Which of 11 crystals of space group I-42m has a maximum zone-centre phonon frequency without LO shift of 247.5 cm⁻¹, within 8.0 cm⁻¹? The maximum zone-centre phonon frequency without LO shift is calculated with r2SCAN in the unnamed plane-wave code, one candidate at a time.

We start from earlier calculations of the mean nearest-neighbour distance. The table gives it for every candidate.

```
candidate	mean nearest-neighbour distance (Å)
Cu2HgGeS4	2.30
MgCd2HgS4	2.49
Zn2GaAgTe4	2.66
CdAu2GeTe4	2.70
HfZnCu2Se4	2.44
MgCd2HgSe4	2.61
BaNa2SiSe4	2.56
ZnAl2Se4	2.42
CdAg2SiSe4	2.43
Zr2HfTiS8	2.44
Ga4SbAsP2	2.43
```

We rely on a trend seen in crystals of space group I-42m. There, the maximum zone-centre phonon frequency without LO shift is mostly lower when the mean nearest-neighbour distance is larger. The trend applies only to crystals of space group I-42m. The search begins with Zr2HfTiS8. The result is 405.9 cm⁻¹. This is too high. The next candidate should have a larger mean nearest-neighbour distance. Zn2GaAgTe4, at 2.66 Å, gives 205.3 cm⁻¹. A straight line through the last two results puts the target at a mean nearest-neighbour distance of about 2.61 Å. Of the remaining candidates, MgCd2HgSe4 comes nearest, at 2.61 Å. It gives 282.0 cm⁻¹. The search ends without a match. The results so far and the search rule place the wanted mean nearest-neighbour distance between 2.61 Å and 2.66 Å. None of the untried candidates falls in that range. The closest result was 282.0 cm⁻¹, for MgCd2HgSe4.